The question here is simple: which pressure gives Cr2O3 (R-3c) a lattice parameter c of 13.720 Å, to within 0.010 Å? We answer it step by step with PET-OMat-S calculations in UPET. Each calculation has to use one of the settings listed here: 0, 2.5, 5, 7.5 and 10 GPa.

Our first calculation is at 0 GPa. The result is 13.782 Å.

With the value currently too high, we can use the fact that pressure usually shortens the lattice parameters. This points us to 5 GPa, which gives 13.654 Å.

Fitting a straight line to the last two runs puts the target at about 2.4 GPa. Running at the nearest available setting, 2.5 GPa, we obtain 13.717 Å.

That is close enough. The answer is 2.5 GPa, giving 13.717 Å, found in three runs.